Screening of crystals that contain zirconium by band gap

Goal: find among 9 crystals that contain zirconium one with a band gap of 2.290 eV within 0.100 eV. Candidates are calculated one after another using PBEsol in Quantum ESPRESSO. Structures come from an earlier relaxation with PBE. The table lists the mean atomic mass of all candidates, known beforehand.

| candidate | structure | mean atomic mass (u) |
|---|---|---|
| Ba2ZrSnO6 | P4/mmm | 58 |
| Mg2ZrHfO6 | P4/mmm | 41 |
| Zr2HfSiO8 | Cmmm | 43 |
| ZrTaSiGe | Pmmm | 93 |
| ZrTiO4 | P-4m2 | 34 |
| ZrHfTi2Se8 | Amm2 | 83 |
| Ca4Zr4S7O5 | P1 | 41 |
| SrCa2Zr3O9 | P4/mmm | 39 |
| ZrTiN | Pmn2_1 | 51 |

Among crystals that contain zirconium, a higher mean atomic mass mostly goes with a smaller band gap. This is known from earlier results. The search uses it to pick candidates.

Ba2ZrSnO6 is calculated first. It gives 1.853 eV. Too low. So the next pick has a lower mean atomic mass. ZrTiN, with 51 u, gives 0.000 eV. ZrTiN went the wrong way. So the mean atomic mass alone does not decide the result. The search continues. To raise the result, a crystal with a lower mean atomic mass is taken: ZrTiO4 (34 u). Its result is 2.355 eV. The target was 2.290 eV. This crystal meets it. No further candidates are needed.